## Finding a target density among crystals that contain copper

This search goes through 10 crystals that contain copper to find one with a density of 8.856 g/cm³ within 0.300 g/cm³. Candidates are calculated one by one using PBE in the unnamed code.

Before starting, here is the mean atomic mass of every candidate, taken as known.

| candidate | mean atomic mass (u) |
|---|---|
| CuSn2 (I4/mmm) | 100.3 |
| CuH8 (P4/mmm) | 8.0 |
| CuRu (Fd-3m) | 82.3 |
| Ni3Cu2 (I4/mmm) | 60.6 |
| NiCu3 (P-6m2) | 62.3 |
| Cu3S (Cu3Au type) | 55.7 |
| CuW (NiAs type) | 123.7 |
| CuAu (P2_13) | 130.3 |
| Cu3O2 (P6/mmm) | 44.5 |
| Cu6Au2H (P4/mmm) | 86.2 |

We can use a trend from earlier results here. For crystals that contain copper, those with a higher mean atomic mass mostly also have a higher density.

We start with CuRu, which gives 10.379 g/cm³.

That is too high, so we move to a crystal with a lower mean atomic mass: NiCu3, at 62.3 u. It gives 8.896 g/cm³.

This is the crystal we were looking for, so the search stops here.